The target is a mean nearest-neighbour distance of 2.522 Å for GaIn5Te2Se4 (single layer), within 0.007 Å. We calculate with PBEsol in VASP to locate the share of In replaced by Al that gives it. Runs are available at 0, 40, 60, 80 and 100 % and at no other setting.

Our first run uses 0 % and returns 2.644 Å. The opening run at the edge of the range returns a value above the target. That leaves settings on one side only, and 60 % comes next, with a result of 2.525 Å. That meets the target of 2.522 Å within the tolerance, and the search stops after two runs.